Which of these 8 crystals of four elements reaches a maximum zone-centre phonon frequency without LO shift of 645.6 cm⁻¹, within 10.0 cm⁻¹? Candidates are calculated singly with MACE-MPA-0 in MACE. Start from mean nearest-neighbour distance, known for each candidate from earlier calculations.

```
candidate          mean nearest-neighbour distance (Å)
ZrHf3C3O (Pmmm)                                  2.286
LaScAl2O6 (P-3m1)                                1.945
Ba2MgTeO6 (Fm-3m)                                2.176
ZrTi2NbO8 (I-4m2)                                1.862
YNbSi2O8 (I-4m2)                                 1.740
SnPb2SeS2 (I4mm)                                 2.936
ZnGeBi2O6 (R3)                                   2.027
KLaSn2O6 (Pmm2)                                  2.208
```

Guide: in earlier results for crystals of four elements, the maximum zone-centre phonon frequency without LO shift is mostly lower where the mean nearest-neighbour distance is larger.

The first candidate is YNbSi2O8, with a maximum zone-centre phonon frequency without LO shift of 993.5 cm⁻¹. To bring the value down, we choose a larger mean nearest-neighbour distance. KLaSn2O6 has 2.208 Å and gives 704.5 cm⁻¹. A linear estimate places the target at about 2.303 Å in mean nearest-neighbour distance. Of the remaining crystals, ZrHf3C3O (2.286 Å) is nearest. Result: 584.6 cm⁻¹. Solution. To reach 645.6 cm⁻¹, the wanted crystal would need a mean nearest-neighbour distance between 2.208 Å and 2.286 Å, as follows from the results and the search rule. No untried candidate falls in this interval, and the search closes here. The closest value obtained was 704.5 cm⁻¹, for KLaSn2O6.